**Matching a target change in volume per atom within a set of silver-doped crystals**

We searched 9 silver-doped crystals for a change in volume per atom of 0.96 % (within 0.08 %). The change in volume per atom of each candidate was computed in turn with PBE in VASP. Earlier calculations give the distance to the site's neighbours for every candidate, as summarised in the following table.

| candidate | crystal structure | defect | mean distance to neighbours (Å) |
|---|---|---|---|
| ZnCdSeS | R3m | Ag-doped, cell of 28 atoms | 2.6111 |
| ZrCd2 | cubic Laves | Ag-doped, cell of 24 atoms | 2.7944 |
| NaLiPt4 | F-43m | Ag-doped, cell of 24 atoms | 3.1076 |
| InHg | R-3m | Ag-doped, cell of 32 atoms | 3.0714 |
| PdSe2 | Pa-3 | Ag-doped, cell of 24 atoms | 2.7700 |
| Pb5Te4Se | Fmmm | Ag-doped, cell of 30 atoms | 3.1499 |
| MgZn2 | cubic Laves | Ag-doped, cell of 24 atoms | 2.6700 |
| Mg2ZnS3 | Immm | Ag-doped, cell of 30 atoms | 2.6770 |
| ZnS | P6_3mc | Ag-doped, cell of 32 atoms | 2.4778 |

We are guided by earlier results for silver-doped crystals, in which a larger distance to the site's neighbours mostly came with a smaller change in volume per atom.

For Ag-doped ZrCd2, the first candidate, we obtain −0.54 %. The value lies below the target, so we move to Ag-doped ZnS, whose smaller distance to the site's neighbours of 2.4778 Å should help. It gives 0.90 %. That result lies within the tolerance, which makes this crystal the one sought. The search took two runs in total.